This study addressed the strain along [110] under uniaxial stress required for a transverse strain of -0.32 % in Ni2Pt (I4/mmm), within 0.06 %. The transverse strain was calculated with PBE using VASP. Only the settings -1.6, -0.8, +0.8 and +1.6 % were available for the calculations.

The starting point was -1.6 %, with a result of 0.65 %.

It is known that a crystal that is stretched in one direction usually shrinks across it. As the current value was too high, -0.8 % was tried next and yielded 0.32 %.

Drawing a straight line through the last two points gave an estimate of about +0.75 %. The nearest available setting was +0.8 %, which gave -0.31 %.

This met the target of -0.32 % within the tolerance, completing the search after three runs.